At what biaxial strain in the (11-20) plane does the maximum zone-centre phonon frequency without LO shift of SiGe (R-3m) reach 407.64 cm⁻¹, within 1.00 cm⁻¹? Calculations with MACE-MPA-0 in MACE 0.3.16 answer this question. The settings open to calculation are -1.5, -1, -0.5 and 0 %.

At 0 %, the calculation yields 401.27 cm⁻¹.
With the first run at the edge of the range and its value too low, one side of the range is closed. The next run is at −1 %. Its value is 414.32 cm⁻¹.
By a linear estimate, the target lies at about −0.49 %. The closest setting we can use is −0.5 %, which gives 407.69 cm⁻¹.
This value is close enough to the target of 407.64 cm⁻¹. No further run is needed.